### Using the biaxial strain in the (0001) plane to reach a given volume per atom for TiO2 (P3_221)

For TiO2 (P3_221), which biaxial strain in the (0001) plane gives a volume per atom of 20.11 Å³, to within 0.02 Å³? Calculations with PW91, run in SIESTA, will tell us. The runs are restricted to -0.8, 0, +0.8 and +1.6 %, and no other settings can be used.

At +1.6 %, the first calculation gives 20.20 Å³. The value so far is too high. Since stretching a crystal usually gives it more volume, the next setting should be +0.8 %, which gives 20.10 Å³. The target of 20.11 Å³ is met within the tolerance, and the search ends here.